The aim here is to find the pressure at which LaYGa2O6 (P4/mmm) has a lattice parameter a of 5.380 Å, give or take 0.005 Å, using calculations with PBE in Quantum ESPRESSO 7.5. Only certain settings are open to the calculations here, namely 0, 3, 6 and 12 GPa.

At 0 GPa, the starting point, the result is 5.482 Å. Because pressure usually shortens the lattice parameters, a value that is too high points towards 6 GPa. Running that setting yields 5.426 Å.

A straight line through the last two runs reaches the target at about 10.9 GPa. The nearest available setting is 12 GPa, which gives 5.377 Å. The result is within the tolerance, so the search finishes after three runs.